## Finding the biaxial strain in the (10-10) plane that gives ZrTi2N3 (P-3m1) the wanted density

At which biaxial strain in the (10-10) plane does the density of ZrTi2N3 (P-3m1) reach 6.179 g/cm³, within 0.020 g/cm³? I ran PET-OMat-S calculations in UPET to find out. The runs are limited to the following settings: -3, -1.5, 0, +1.5 and +3 %.

Starting at 0 % gives 6.056 g/cm³. Stretching a crystal usually lowers its density. Given that the value is too low, −1.5 % is the sensible next setting, and it gives 6.169 g/cm³. This one is inside the tolerance, and the search ends with two runs.